### Strain along [110] under uniaxial stress needed for a chosen transverse strain in SnPbTeSe (P4/mmm)

At which strain along [110] under uniaxial stress does the transverse strain of SnPbTeSe (P4/mmm) reach -0.09 %, within 0.01 %? We answer this with LDA calculations in Quantum ESPRESSO. We can only run the calculations at -2, -1, +1 and +2 %.

A first calculation at -1 % returns 0.04 %. Because a crystal that is stretched in one direction usually shrinks across it, a result that is too high calls for a move toward +2 %. That run gives -0.09 %. The result meets the tolerance. We stop here.